Using PBE in VASP, I vary the biaxial strain in the (001) plane until the strain normal to the plane of Nb4CN2 (I4/mmm) is 0.4 % to within 0.1 %. For this, I am restricted to runs at -1.5, -0.75, +0.75 and +1.5 %.

At +0.75 % the result is -0.4 %. So far the result is too low. I know that a crystal that is stretched in a plane usually gets thinner across it, so the next setting to try was -1.5 %. It gave 0.8 %. By a straight line through the last two results, the target lies at about -0.75 %. I ran the nearest setting, -0.75 %, and got 0.4 %. This is within tolerance, so the search ends after three runs.